**Which of the crystals of space group R3 that contain oxygen has the wanted minimum direct gap**

Calculations with revPBE, run in SIESTA, are used here to find which of 9 crystals of space group R3 that contain oxygen has a minimum direct gap of 3.2 eV, within a tolerance of 0.1 eV, testing one candidate at a time. Previous calculations have established the formation energy of every candidate. These values are collected in the following table.

```
candidate,formation energy (eV/atom)
Ga3InO6,-1.561
Li2NbVO6,-2.369
NaLiTaNbO6,-2.541
Li2NbBiO6,-1.725
ScGa3O6,-2.074
Li2TaNbO6,-2.575
AlGa3O6,-1.933
AlGaIn2O6,-1.768
KLiTa2O6,-2.652
```

Earlier results for crystals of space group R3 that contain oxygen show that those with a higher formation energy mostly have a smaller minimum direct gap. This trend guides the choice among the candidates.

1. Starting with AlGaIn2O6, we find a minimum direct gap of 1.8 eV.
2. The last result lies below the target, which calls for a lower formation energy. The candidate NaLiTaNbO6, at -2.541 eV/atom, yields 3.1 eV.

This result is within the tolerance, and so this crystal is the answer to the search.